A search is made among 10 crystals of space group I-4m2 that contain phosphorus for a formation energy of -0.4986 eV/atom, within 0.0400 eV/atom. One candidate at a time is calculated, with PBEsol in VASP. The candidates and their volume per atom, taken from earlier calculations:

```
candidate  volume per atom (Å³)
Sc2AsPO8                  11.05
CaLiGaP2                  18.03
Al3AsP2                   21.25
AlB2PN2                    9.30
InB2P3                    15.31
Ga2InBi2P                 29.24
B7PN6                      6.55
Al3SbP2                   23.12
Y2AsPS8                   23.52
GaIn2P3                   23.54
```

Earlier results for crystals of space group I-4m2 that contain phosphorus show that those with a larger volume per atom mostly have a higher formation energy. This was used to guide the choice. A first calculation, for Sc2AsPO8, gives -2.6718 eV/atom. To bring the result up, Ga2InBi2P is calculated next, with a larger volume per atom of 29.24 Å³. It gives 0.0313 eV/atom. A straight line through the last two points meets the target at a volume per atom of about 25.67 Å³. GaIn2P3 is taken as nearest, at 23.54 Å³, and gives -0.2470 eV/atom. A linear estimate from the last two results places the target near a volume per atom of 18.39 Å³. The closest remaining candidate, CaLiGaP2 at 18.03 Å³, gives -0.7257 eV/atom. The last two results, joined by a straight line, point to a volume per atom of about 20.64 Å³. Nearest among those left is Al3AsP2 (21.25 Å³), which gives -0.5221 eV/atom. With this, a crystal matching the target of -0.4986 eV/atom is identified. The search ends here.